Calculations with rev-vdW-DF2 in Quantum ESPRESSO 7.5 were used to find at which pressure the minimum direct gap of AlBN2 (Pmm2) came to 2.513 eV, within 0.006 eV. The settings open to the runs were limited to 0, 1, 2 and 4 GPa.

The search began at 0 GPa, which gave 2.396 eV.

The value from the first run, made at the edge of the available settings, was too low. This left settings on one side only. 1 GPa came next and gave 2.429 eV.

From the last two runs, a linear estimate placed the target near 3.5 GPa. The closest setting that could be used was 4 GPa, where the value was 2.511 eV.

Since this lay within the tolerance, the search was complete.